Finding the biaxial strain in the (0001) plane that gives AlGa5In2N8 (P3m1) a wanted strain normal to the plane

At which biaxial strain in the (0001) plane does the strain normal to the plane of AlGa5In2N8 (P3m1) reach -0.870 %, within 0.080 %? This is answered with PBE calculations in Quantum ESPRESSO. The calculations are limited to -1.6, -0.8, +0.8 and +1.6 %, and no other settings are possible.

Starting at -1.6 %, the value comes out as 0.813 %. Current value: too high. Because a crystal that is stretched in a plane usually gets thinner across it, the search moves toward -0.8 %. Result: 0.406 %.

Drawing a straight line through the last two points puts the target near +1.71 %. We run at +1.6 %, the closest setting, and get -0.819 %. With this, the target -0.870 % is met within the tolerance. The search is complete.